## Finding the biaxial strain in the (100) plane that gives Al2GaN3 (I4/mmm) its wanted density

Which biaxial strain in the (100) plane gives Al2GaN3 (I4/mmm) a density of 5.44 g/cm³, within 0.01 g/cm³, is the question here, and calculations with r2SCAN in VASP 6.6.1 settle it. Runs are available at -2.25, -1.5, -0.75 and 0 % and at no other settings.

The first run, at 0 %, gives 5.31 g/cm³. The value so far is too low. Since stretching a crystal usually lowers its density, the search moves to -0.75 %, which gives 5.38 g/cm³. The linear estimate from the last two runs points to about -1.39 %. We run the nearest available setting, -1.5 %, and obtain 5.44 g/cm³. This meets the target of 5.44 g/cm³ within the tolerance, so no further runs are needed.